Finding the share of Pt replaced by Pd that gives PtS (P4_2/mmc) a target density

We look for the share of Pt replaced by Pd that brings the density of PtS (P4_2/mmc) to 9.4 g/cm³, allowing a deviation of 0.2 g/cm³. Each run uses PBEsol in VASP. We are restricted to runs at 0, 25, 50, 75 and 100 %.

A first run is made at 0 %, and it gives 10.3 g/cm³. Next comes 50 %, which gives 8.3 g/cm³. It is chosen because the first run, made at the extreme setting, gave a value that was too high, so only settings on the opposite side are left to try.

A straight line through the last two runs reaches the target at about 23 %. The nearest available setting is 25 %, which gives 9.3 g/cm³. Since this value lies within the tolerance, no further run is needed.

The table below lists every run described above, in the order in which it was made.

```
share replaced (%)	density (g/cm³)
0	10.3
50	8.3
25	9.3
```